### Maximum zone-centre phonon frequency without LO shift among crystals that contain aluminium

Which of 12 crystals that contain aluminium has a maximum zone-centre phonon frequency without LO shift of 1233 cm⁻¹, within 40 cm⁻¹? The maximum zone-centre phonon frequency without LO shift is calculated for one candidate at a time, with rev-vdW-DF2 in VASP.

Earlier calculations provide the volume per atom. The table shows it for each candidate.

\begin{tabular}{lr}
\hline
candidate & volume per atom (Å³) \\
\hline
Al2TeSe (R3m) & 28.19 \\
AlSnPS (P3m1) & 24.39 \\
AlB2N3 (P6\_3/mcm) & 10.98 \\
AlBN2 (Pmmn) & 9.49 \\
AlGaO3 (R3m) & 10.34 \\
AlB2N3 (R-3c) & 10.32 \\
Al2B2SbN3 (Pmm2) & 13.19 \\
KNaAl2Te4 (I422) & 30.30 \\
Ta3AlC (Pm-3m) & 15.62 \\
MgAlSi (P4/nmm) & 18.05 \\
Al2TeSe (P6\_3mc) & 28.23 \\
Al2PN (Amm2) & 15.18 \\
\hline
\end{tabular}

Earlier results for crystals that contain aluminium show that a larger volume per atom mostly goes with a lower maximum zone-centre phonon frequency without LO shift. We use this to choose.

Start with AlGaO3. The result is 716 cm⁻¹. The value is too low. A smaller volume per atom should help, so we try AlBN2 (9.49 Å³). It gives 1227 cm⁻¹. This is the crystal we were looking for.